Among 8 sheets that contain bromine, I looked for one with an electron affinity of 3.60 eV, within 0.07 eV. I calculated the electron affinity with PBE+D3(BJ) in GPAW, one candidate at a time. Here are the candidates with their band gap, as found in earlier calculations:

\begin{tabular}{lrr}
\hline
candidate & form & band gap (eV) \\
\hline
AgSbBr4 & 3 layers & 1.37 \\
In2PBr & single layer & 0.29 \\
MoTe4Br & single layer & 1.03 \\
ZnCdBr4 & single layer & 3.35 \\
ZnGeBr6 & 2 layers & 1.40 \\
MgZnBr4 & 2 layers & 3.47 \\
MgBr2 & 4 layers & 4.56 \\
TiBrN & 2 layers & 0.62 \\
\hline
\end{tabular}

I chose candidates using a trend from earlier results for sheets that contain bromine. Within this group, a larger band gap is mostly accompanied by a smaller electron affinity.

I started with ZnCdBr4, whose electron affinity came out as 3.71 eV.

Too high. I picked MgZnBr4 next, with a larger band gap of 3.47 eV, and obtained 3.63 eV.

That matches the target of 3.60 eV within the tolerance, which makes this crystal the one sought. The search took two runs.